Finding the biaxial strain in its plane that gives CaH2O2 (single layer) a chosen film height

The question is which biaxial strain in its plane brings the film height of CaH2O2 (single layer) to 4.159 Å, within 0.004 Å. Calculations with MACE-MPA-0 in MACE answer it. The available settings are 0, +0.75, +1.5 and +3 %. No others can be run.

Run one is at 0 %. It gives 4.201 Å. The first setting lay at the edge of the range. The resulting value was too high. The search could only continue in one direction. It continued with +1.5 %. The value there is 4.161 Å. This is within the tolerance. The search ends.